Screening crystals that contain gallium by effective hole mass

Calculations with PBE+D3(BJ) in GPAW are used, one candidate at a time, to find which of 10 crystals that contain gallium reaches an effective hole mass of 0.215 mₑ, allowing 0.007 mₑ. For each candidate the band gap is already known from earlier calculations, and these values are collected in the following table.

```
candidate       structure  band gap (eV)
AlGa9In2Se12         P31m          0.844
Ga4SeS3             P-6m2          1.290
Al2Ga6Te3Se3S2         Pm          0.773
GaIn3Te2S2           P3m1          0.396
Ga4SeS3              P3m1          1.334
Ga3TeSe2               Cm          0.586
GaInSe2            Pmn2_1          0.485
AlGa3P4              Pmm2          1.649
Al3Ga5Te8            P3m1          0.322
Al2Ga3As2P3            Cm          1.504
```

Earlier results for crystals that contain gallium show that those with a larger band gap mostly have a larger effective hole mass, and this guides the choice of candidates.

The crystal Ga4SeS3 (P-6m2) comes first, and its effective hole mass turns out to be 0.355 mₑ.

As the result is too high, the search moves to a smaller band gap and takes GaIn3Te2S2 (0.396 eV), which comes out at 0.225 mₑ.

By a linear estimate from the last two results, the target corresponds to a band gap near 0.327 eV. The closest remaining candidate is Al3Ga5Te8 (0.322 eV), which yields 0.212 mₑ.

The value is close enough to the target of 0.215 mₑ, so the search ends with this crystal.